**Finding the strain along [010] under uniaxial stress that gives TaSeN (P2_1/c) the wanted mean nearest-neighbour distance**

The question is at which strain along [010] under uniaxial stress the mean nearest-neighbour distance of TaSeN (P2_1/c) reaches 2.233 Å, within 0.001 Å. We answer it with PBEsol calculations in VASP 6.6.1. Runs exist for -1.6, -0.8, 0, +0.8 and +1.6 %. Those are the only settings we can pick from.

Starting at -0.8 %, the result is 2.229 Å. The result is too low. To find out which direction helps, we make a second run at -1.6 %, which comes out at 2.233 Å. That meets the target of 2.233 Å within the tolerance. The search took two runs in total.